The task is to find, among 11 films that contain tungsten, a crystal whose density of states near the Fermi level is 0.687 states/eV per atom within 0.040 states/eV per atom. I run r2SCAN in VASP for one candidate after another.

The table below lists the mean nearest-neighbour distance of each candidate, taken from earlier calculations.

| candidate | crystal structure | film | mean nearest-neighbour distance (Å) |
|---|---|---|---|
| W2B(101) | I4/mcm | 5.4 Å | 2.295 |
| Ta2W2Mo(010) | Cm | 4.5 Å | 2.601 |
| TiWSi2(100) | Pmn2_1 | 4.0 Å | 2.505 |
| HfWO4(010) | Cmmm | 13.9 Å | 1.995 |
| WB2(10-10) | P6_3/mmc | 10.1 Å | 1.902 |
| W2MoSi6(100) | Fmmm | 9.1 Å | 2.520 |
| VWGe4(110) | C2/m | 12.2 Å | 2.621 |
| W3Mo4(110) | C2/m | 4.3 Å | 2.479 |
| WMoC2(11-20) | P-6m2 | 5.8 Å | 2.091 |
| Cs2WCl6(110) | Fm-3m | 7.2 Å | 2.635 |
| WN(11-20) | WC type | 5.7 Å | 2.106 |

Earlier results for films that contain tungsten show that those with a larger mean nearest-neighbour distance mostly have a higher density of states near the Fermi level. I use this to choose the next candidate. I begin the search with WN(11-20) and obtain 0.237 states/eV per atom. Since the value is too low, I move to W3Mo4(110), whose mean nearest-neighbour distance is larger at 2.479 Å. The result is 1.035 states/eV per atom. From a linear estimate through the last two results, I expect the target near a mean nearest-neighbour distance of 2.316 Å. The closest remaining candidate is W2B(101), at 2.295 Å. It yields 0.676 states/eV per atom. With this result I have found the crystal I was looking for.